Searching films with (010) faces for a given ionisation energy

One at a time, 15 films with (010) faces are calculated with SCAN in VASP 6.6.1 until one has an ionisation energy of 5.76 eV, within 0.10 eV. Geometries come from an earlier relaxation with r2SCAN.

Each candidate has a known band gap from earlier calculations. They are as follows.

| candidate | crystal structure | film | band gap (eV) |
|---|---|---|---|
| Sr3As4(010) | Fdd2 | 4.4 Å | 1.281 |
| Ge2SiN4(010) | P2_1/m | 6.0 Å | 1.643 |
| ZrHfTi2O8(010) | Imm2 | 10.1 Å | 2.101 |
| Al3InN4(010) | Cm | 8.0 Å | 1.904 |
| RbAuI3(010) | C2/m | 11.8 Å | 1.114 |
| Al6SbAs3P2(010) | Cm | 6.1 Å | 1.129 |
| SiGe(010) | Ama2 | 11.1 Å, H-capped | 1.304 |
| AlIn2As2P(010) | Imm2 | 18.7 Å | 1.192 |
| In3SbAsP(010) | Cm | 8.7 Å | 1.134 |
| AlGa2As2P(010) | Cm | 4.0 Å | 2.050 |
| Ag2SO4(010) | Fddd | 14.2 Å | 1.587 |
| LiGaO2(010) | Pna2_1 | 9.6 Å | 3.261 |
| Ge2Sb2Te5(010) | Cm | 12.0 Å | 0.487 |
| V2CdO6(010) | C2/m | 5.4 Å | 2.916 |
| Sn2Pb3S5(010) | C2/m | 11.7 Å | 1.436 |

Earlier results for films with (010) faces show that those with a larger band gap mostly have a higher ionisation energy. This guides the choice here, though the rule is drawn from films with (010) faces only. The first candidate is Ge2Sb2Te5(010), with an ionisation energy of 4.63 eV. Since the value is too low, AlIn2As2P(010) is chosen for its larger band gap of 1.192 eV. Its result is 5.15 eV. A straight line through the two latest results meets the target at a band gap of about 2.019 eV. AlGa2As2P(010) (2.050 eV) is the nearest still untried, and it gives 5.70 eV. This crystal is the one sought. The search is complete after three runs.